For Si2N2O (Cmc2_1), which strain along [010] under uniaxial stress gives a volume per atom of 12.400 Å³ within 0.010 Å³? Calculations with PBE in VASP 6.6.1 decide. Restriction: the setting is limited to 0, +1, +2 and +3 %.

At 0 %, the first run gives 12.174 Å³. The value is too low. Given that stretching a crystal usually gives it more volume, the appropriate next setting is +1 %. The run with +1 % gives 12.255 Å³. The last two runs, joined by a straight line, put the target near +2.8 %. Run at +3 %, the closest available: 12.401 Å³. The target is 12.400 Å³, and this result is within the tolerance. Total: three runs.